The question is which biaxial strain in the (0001) plane gives Cd2TeSe (P3m1) a band gap of 0.227 eV, within 0.005 eV. It is answered by calculations with PBE, carried out in GPAW. Calculations are available only at the following settings: -1.5, 0, +1.5 and +3 %.

The first run, at 0 %, gives 0.198 eV.

This is too low, and one run does not show which way to move, so a second run is made at +1.5 %. It gives 0.227 eV. As this falls within the tolerance, the search is complete.